**Search over strain along [11-20] under uniaxial stress for a wanted volume per atom of Mg3ZnO4 (R-3m)**

For Mg3ZnO4 (R-3m), the strain along [11-20] under uniaxial stress was sought at which the volume per atom equals 9.385 Å³, within 0.005 Å³. The answer was obtained from r2SCAN calculations in the unnamed code. Only -1, -0.5, 0, +0.5 and +1 % are available as settings for these runs.

A value of 9.400 Å³ was obtained from the first run, at 0 %. The run so far gave a value that is too high, and stretching a crystal usually gives it more volume. This points towards -1 %, which was run next and gave 9.346 Å³. By a linear estimate through the last two runs, about -0.28 % would be needed. At -0.5 %, the nearest setting available, 9.373 Å³ was obtained. The search ended without a suitable setting. The results for -0.5 % and 0 %, which are neighbours among the available settings, enclose the target of 9.385 Å³, yet both lie outside the tolerance. -0.5 % comes closest, at 9.373 Å³, and linear interpolation between the two gives about -0.28 % for the target.